There are 10 crystals of space group R3 that contain phosphorus to choose from, and the aim is a minimum direct gap of 0.90 eV, within 0.10 eV. Each candidate's minimum direct gap is computed separately at the PBE level in GPAW 26.7.0.

Each candidate's mean atomic mass is known from the outset and appears in the table that follows.

| candidate | mean atomic mass (u) |
|---|---|
| AlGa5As4P2 | 61 |
| Na3PH6O7 | 13 |
| Li2NbPO6 | 23 |
| NaLiNbPS6 | 35 |
| Li2NbPS6 | 33 |
| Sn3PO4F3 | 46 |
| Pt3PO4F3 | 67 |
| Ga2InP3 | 58 |
| Al8AsP7 | 32 |
| Al2InP3 | 44 |

Earlier results for crystals of space group R3 that contain phosphorus show that those with a higher mean atomic mass mostly have a smaller minimum direct gap, and this guides the choice of candidate. For NaLiNbPS6, the first crystal calculated, the minimum direct gap is 1.05 eV. The next candidate, Al2InP3, has a higher mean atomic mass, namely 44 u, since the last result was too high. Its value is 1.83 eV. The calculation for Al2InP3 runs counter to the rule of thumb and takes the result further from the target. Clearly, the mean atomic mass is not the whole story, and the search continues. To lower the result, a candidate with a higher mean atomic mass is needed, and AlGa5As4P2 (61 u) is calculated next, giving 0.68 eV. On a linear estimate from the last two results, the target corresponds to a mean atomic mass of roughly 58 u. The closest remaining candidate is Ga2InP3, at 58 u, which yields 0.84 eV. As the value lies within the tolerance of the target, this crystal is the one sought, found after four runs.